Which share of Si replaced by Ge gives SiO2 (P6_322) a mean nearest-neighbour distance of 1.6415 Å, within 0.0050 Å? This is found by calculation, with PBE in CP2K 2026.2. Runs are possible only at 0, 25, 50, 75 and 100 %.

First run at 0 %: the result is 1.6185 Å. The first run used the setting at one end of the range, and its value was too low. Only settings on one side remain, so 50 % is next. It gives 1.6449 Å. This lies close enough to the target of 1.6415 Å, and the search stops after two runs. Interpolated between runs, the value would be exactly 1.6415 Å at about 43.6 %.